# Finding the biaxial strain in the (100) plane at which Si3Ge9Sn4 (Cm) has the desired density

The aim is to find the biaxial strain in the (100) plane at which the density of Si3Ge9Sn4 (Cm) comes to 5.00 g/cm³, within 0.01 g/cm³. Calculations with MACE-MPA-0 in MACE are used for this. Calculations are possible at -3, -2, -1 and 0 % and at no other settings.

The initial run at -2 % gives a value of 5.07 g/cm³. The value obtained is too high. Physically, stretching a crystal usually lowers its density. The search accordingly proceeds to -1 %, with a result of 5.00 g/cm³. The target is 5.00 g/cm³, and this result falls within the tolerance. The search ends after two runs.